Screening point defects in crystals that contain iron for a given defect formation energy

Using UPET 0.3.1 with PET-OMat-S, we calculate the defect formation energy of 11 point defects in crystals that contain iron one at a time until one comes within 0.10 eV of 2.45 eV.

Each candidate's maximum shift of a host atom has been calculated before, and the values are gathered here.

```
candidate,crystal structure,defect,max. shift of a host atom (Å)
FeS2,Pnnm,"S vacancy, cell of 23 atoms",0.184
FeTe2,Pnnm,"Te interstitial, cell of 25 atoms",2.442
Cs2CdFeC6N6,Fm-3m,"N vacancy, cell of 31 atoms",0.763
Fe8CN,Fm-3m,"C-on-N antisite, cell of 40 atoms",0.012
FeCo8Ni3,P-31m,"Ni-on-Co antisite (next to 8 Co, 1 Fe and 3 Ni), cell of 36 atoms",0.009
V2FePd,P4/mmm,"Fe vacancy, cell of 31 atoms",0.181
Al5Fe3,P4/mmm,"Al vacancy (site 3 of 3), cell of 31 atoms",0.303
FeCo,P4/mmm,"Fe vacancy, −3.6% biaxial strain in the (001) plane, cell of 31 atoms",0.037
Fe2Ni,Immm,"Fe-on-Ni antisite, cell of 27 atoms",0.022
AlFeCo2,Heusler,"Fe-on-Al antisite, cell of 32 atoms",0.028
AlFe,CsCl type,"Al-on-Fe antisite, cell of 32 atoms",0.117
```

Among point defects in crystals that contain iron, earlier results indicate that the maximum shift of a host atom and the defect formation energy tend to rise together. This is used to guide the choice.

First up is the Ni-on-Co antisite in FeCo8Ni3, which gives -0.04 eV. The value falls short, so we move to the N vacancy in Cs2CdFeC6N6, with a larger maximum shift of a host atom of 0.763 Å, and obtain 4.03 eV. A straight line through the last two results puts the target at a maximum shift of a host atom of about 0.470 Å. Of the remaining candidates, the Al vacancy in Al5Fe3 (0.303 Å) comes closest, and it gives 2.45 eV. It therefore matches the target of 2.45 eV, and the search is complete.